The task is to determine the pressure at which the lattice parameter c of Al2O3 (C2/m) reaches 5.6067 Å, within 0.0030 Å. This is addressed by calculations with PBEsol in VASP. Calculations are available only at the following settings: 0, 2.5, 5, 7.5 and 10 GPa.

The first run, at 0 GPa, gives 5.6374 Å.

The value so far is too high. Since pressure usually shortens the lattice parameters, the next run uses 5 GPa, which gives 5.6063 Å.

The result agrees with the target of 5.6067 Å within the tolerance, so no further runs are needed.

If interpolated between the runs, exactly 5.6067 Å would correspond to approximately 4.94 GPa.